Target for ZrTi4N5 (I4/m): uniaxial stress of 4.43 GPa, tolerance 1.00 GPa. The setting varied is strain along [100] under uniaxial stress. Calculations use PET-MAD-S 1.6 in UPET 0.3.1. We can compute at -2.4, -1.2, +1.2 and +2.4 %, and at no setting in between.

First run at -1.2 % gives -5.47 GPa.

As more stretching needs more tensile stress, a value that is too low calls for a step toward +1.2 %. That run gives 4.71 GPa.

Close enough to the target of 4.43 GPa. Search finished.